# Screening of films with (110) faces for a chosen electron affinity

This section looks among 12 films with (110) faces for one whose electron affinity lies within 0.200 eV of 0.856 eV. Each candidate was calculated in turn with r2SCAN+D3(BJ) in VASP. I took the structures from an earlier relaxation with r2SCAN. Earlier calculations give the band gap for every candidate, as shown below.

```
candidate,crystal structure,film,band gap (eV)
Mg2Si(110),antifluorite,9.0 Å,0.8
CsKF2(110),P4/mmm,8.6 Å,5.2
Na3BrCl2(110),I4/mmm,5.7 Å,5.7
CuCl(110),zinc blende,9.4 Å,1.5
CsTlICl(110),P4mm,13.7 Å,3.4
NaH(110),rock salt,11.9 Å,3.4
BaO2(110),I4/mmm,16.0 Å,2.7
AlN(110),zinc blende,9.3 Å,3.2
SnSeS(110),Imma,10.6 Å,0.9
Na3Sb(110),Fm-3m,10.7 Å,0.7
Li2SiO3(110),Cmc2_1,9.3 Å,4.9
AlAs(110),zinc blende,10.0 Å,1.2
```

For films with (110) faces, earlier results indicate that the electron affinity is mostly smaller where the band gap is larger. I chose the candidates accordingly.

I began with CsTlICl(110), which gave 1.734 eV. As the result was above the target, the next candidate needed a larger band gap. Li2SiO3(110), with 4.9 eV, gave 1.037 eV. Its value matches the target of 0.856 eV within the tolerance, so this is the crystal I was looking for.